The aim is to identify, from 12 crystals that contain tantalum, a crystal whose density of states near the Fermi level equals 0.62 states/eV per atom with a tolerance of 0.03 states/eV per atom. Candidates are calculated one after another with PBE in Quantum ESPRESSO 7.5. Structural relaxation was carried out beforehand at the PBEsol level.

The candidates and their known values of the mean atomic mass are given in the following table.

```json
[
  {"candidate": "TaCo6W", "structure": "P4/mmm", "mean atomic mass (u)": 89.8},
  {"candidate": "Ta2B", "structure": "I4/mcm", "mean atomic mass (u)": 124.2},
  {"candidate": "Ti2TaWN4", "structure": "P3m1", "mean atomic mass (u)": 64.6},
  {"candidate": "Ta2Nb2VN5", "structure": "Imm2", "mean atomic mass (u)": 66.9},
  {"candidate": "TaNb2N3", "structure": "Amm2", "mean atomic mass (u)": 68.1},
  {"candidate": "Ta2VC3", "structure": "I4/mmm", "mean atomic mass (u)": 74.8},
  {"candidate": "TaCoRuMo", "structure": "Pmmm", "mean atomic mass (u)": 109.2},
  {"candidate": "TiTaIr2", "structure": "P4/mmm", "mean atomic mass (u)": 153.3},
  {"candidate": "TaVO4", "structure": "I-4m2", "mean atomic mass (u)": 49.3},
  {"candidate": "Ta2Be", "structure": "I4/mcm", "mean atomic mass (u)": 123.6},
  {"candidate": "HfTa3", "structure": "Cmmm", "mean atomic mass (u)": 180.3},
  {"candidate": "HfTaSi4", "structure": "Amm2", "mean atomic mass (u)": 78.6}
]
```

Previous results for crystals that contain tantalum reveal a positive correlation: those with a higher mean atomic mass mostly exhibit a higher density of states near the Fermi level. This informs the order of evaluation.

1. The search starts with Ta2B, yielding 0.47 states/eV per atom.
2. Since the result lies below the target, the next candidate should have a higher mean atomic mass. The choice is TiTaIr2 (153.3 u), giving 0.64 states/eV per atom.

This crystal thus satisfies the target, and the search ends after two runs in total.